Using PBE in GPAW, we look for the pressure that brings the lattice parameter b of Rb2Sn2I3Cl3 (Pmmm) to 5.8618 Å, within 0.0090 Å. We can run calculations at 0, 0.5, 1 and 2 GPa and at no other settings.

A first calculation at 0 GPa yields 6.0412 Å. As pressure usually shortens the lattice parameters, and the result so far is too high, 1 GPa is tried next. It yields 5.9415 Å. From a straight line through the last two runs, the target should lie near 1.80 GPa. A run at 2 GPa, the nearest setting on offer, gives 5.8599 Å. This meets the target of 5.8618 Å within the tolerance, so no further runs are needed.